The goal is a mean nearest-neighbour distance of 2.45 Å, within 0.02 Å, for Se (P3_221). The setting to adjust is the share of Se replaced by S, and each run uses PBE+D3(BJ) in VASP. The settings that can be run are 0, 33.3, 66.7 and 100 %, and nothing in between.

A first calculation at 100 % yields 2.08 Å. Since the starting setting was an extreme one and its result came out too low, the search can only move in one direction. Trying 33.3 % gives 2.27 Å. Continuing in the same direction, a run at 0 % yields 2.44 Å. The target of 2.45 Å is now met within the tolerance, and the search is complete.